Our aim is a crystal with a Young's modulus of 46.00 GPa, within 2.00 GPa, among 11 crystals that contain selenium. We calculate candidates one after the other with r2SCAN+D3(BJ) in VASP.

The following table collects the formation energy of the candidates from earlier calculations.

| candidate | structure | formation energy (eV/atom) |
|---|---|---|
| MoSe2 | P6_3/mmc | -0.75 |
| SrSe | rock salt | -2.41 |
| ZrSeS | P-3m1 | -1.52 |
| Hg4SeS3 | Pm | -0.23 |
| TiSeS | P3m1 | -1.45 |
| Al4TeSe2S | P3m1 | -0.73 |
| Ga2TeSe | P6_3mc | -0.52 |
| TeSe | C2 | -0.02 |
| AlIn3Se4 | Cm | -0.70 |
| SnSeS | P3m1 | -0.51 |
| Sb2Te2Se3 | C2/m | -0.06 |

For crystals that contain selenium, earlier results show that the Young's modulus mostly falls as the formation energy rises, with a higher formation energy giving a lower Young's modulus. This steers the search. For MoSe2, the first candidate, we get 88.25 GPa. The last value lies above the target, so the next candidate needs a higher formation energy. We choose TeSe (-0.02 eV/atom), which gives 33.06 GPa. The linear estimate through the last two points is a formation energy of -0.19 eV/atom. The nearest candidate still open is Hg4SeS3, with -0.23 eV/atom. The result is 27.58 GPa. Against the rule of thumb, Hg4SeS3 takes us further from the target. The formation energy is clearly not all that counts, and we go on. We are below the target and move to a lower formation energy: Al4TeSe2S, at -0.73 eV/atom, yields 46.35 GPa. This crystal is the one the search looks for, so it ends here.